At which strain along [001] under uniaxial stress does MgZnO2 (P4mm) have a uniaxial stress of -3.352 GPa, within 0.300 GPa? To be answered by PET-OMAD-S calculations in UPET. Runs are available only at -1.5, -0.75, +0.75 and +1.5 %.

Start at +1.5 %. Result: 2.660 GPa. Because more stretching needs more tensile stress, a value that is too high calls for a step toward +0.75 %. Run at +0.75 %: 1.377 GPa. Estimate by straight line: -2.01 %. Next run at -1.5 %: -3.209 GPa. That meets the tolerance. No further runs needed.